**Tuning the minimum direct gap of B2O3 (P3_121) by adjusting the strain along [0001] under uniaxial stress**

The target is a minimum direct gap of 7.537 eV for B2O3 (P3_121), to within 0.005 eV. Runs with r2SCAN in GPAW 26.7.0 at different values of the strain along [0001] under uniaxial stress are used to locate it. Only the settings -3, -1.5, 0, +1.5 and +3 % were available for the runs.

We begin at 0 %, which yields 7.598 eV.

This is too high, and a single run does not show which way to go. A second run at +1.5 % gives 7.569 eV.

Based on a linear estimate through the last two runs, the target should lie at about +3.2 %. At +3 %, the nearest available setting, the result is 7.539 eV.

This is within the tolerance of the target, so the search ends here.